Which of 9 crystals of space group P31m has a minimum direct gap of 0.97 eV, within 0.10 eV? The search answers this by calculating one candidate at a time with LDA in GPAW. The structures used here come from an earlier relaxation with r2SCAN.

The table below lists the known mean atomic mass of each candidate.

<table>
<tr><th>candidate</th><th>mean atomic mass (u)</th></tr>
<tr><td>MgCd5S6</td><td>65</td></tr>
<tr><td>Mg5CdTe6</td><td>83</td></tr>
<tr><td>Al6AsN5</td><td>26</td></tr>
<tr><td>Zn5CdTe6</td><td>100</td></tr>
<tr><td>ZnBe5Cd3Hg3S12</td><td>60</td></tr>
<tr><td>Al5GaN6</td><td>24</td></tr>
<tr><td>B6Sb5P</td><td>59</td></tr>
<tr><td>Al2GaB3N6</td><td>20</td></tr>
<tr><td>Be5CdTe6</td><td>77</td></tr>
</table>

For crystals of space group P31m, earlier results link mean atomic mass and minimum direct gap. A higher value of one mostly comes with a lower value of the other. The choice of candidates follows this.

The search starts with Al2GaB3N6. The result is 4.08 eV. Too high a value calls for a higher mean atomic mass. The next candidate is Mg5CdTe6, at 83 u. The result is 1.81 eV. The result is too high. So the search turns to a higher mean atomic mass. The choice is Zn5CdTe6, at 100 u. Its result is 0.92 eV. This value is close enough to the target. No further crystal is checked.